For Ta2O5 (Pmm2), we look for the strain along [100] under uniaxial stress at which the effective hole mass comes to 1.860 mₑ, allowing a deviation of 0.007 mₑ. Each run uses PBEsol in SIESTA. All geometries come from an earlier relaxation with PBE. Calculations are available only at the following settings: -1.5, -1, -0.5 and 0 %.

A first calculation at -0.5 % returns 1.833 mₑ.

So far the value is below the target. A second point at 0 % gives 1.784 mₑ.

Next, a straight line through the two latest points suggests about -0.78 %. The nearest available choice, -1 %, yields 1.839 mₑ.

A straight line through the last two runs reaches the target at about -1.38 %. The nearest available setting is -1.5 %, which gives 1.872 mₑ.

Between the neighbouring settings -1.5 % and -1 % lies the target, 1.860 mₑ, but neither result is within the tolerance. The search therefore ends without a match. The closest is -1.5 %, giving 1.872 mₑ. Interpolating in a straight line gives about -1.32 %.